The task is to find, among 8 crystals of space group P-3m1, one whose shear modulus equals 97 GPa within 3 GPa. Each candidate is calculated in turn with the unnamed code at the r2SCAN level. The mean nearest-neighbour distance of each candidate is known from earlier calculations and is listed in the following table.

\begin{tabular}{lr}
\hline
candidate & mean nearest-neighbour distance (Å) \\
\hline
Mg3Sb2 & 2.878 \\
AlInCu2O4 & 1.897 \\
Zr4Al2CN & 2.460 \\
Mg3Bi2 & 2.957 \\
Hf2TiC3 & 2.261 \\
CsScMo2O8 & 1.910 \\
Mg3P2 & 2.582 \\
Mg3As2 & 2.663 \\
\hline
\end{tabular}

The choice is guided by earlier results for crystals of space group P-3m1, in which the shear modulus is mostly lower where the mean nearest-neighbour distance is larger.

1. For Mg3Sb2, the first candidate, a shear modulus of 19 GPa is calculated.
2. As the value lies below the target, Hf2TiC3 is selected, having a smaller mean nearest-neighbour distance of 2.261 Å. It gives 189 GPa.
3. By a straight line through the last two points, the target lies near a mean nearest-neighbour distance of 2.595 Å. Mg3P2, with 2.582 Å, comes closest and gives 30 GPa.
4. A straight line through the last two results puts the target at a mean nearest-neighbour distance of about 2.447 Å. Of the candidates left, Zr4Al2CN comes nearest, at 2.460 Å. It gives 98 GPa.

The search is ended here, since this crystal is the one sought. It was found after four runs.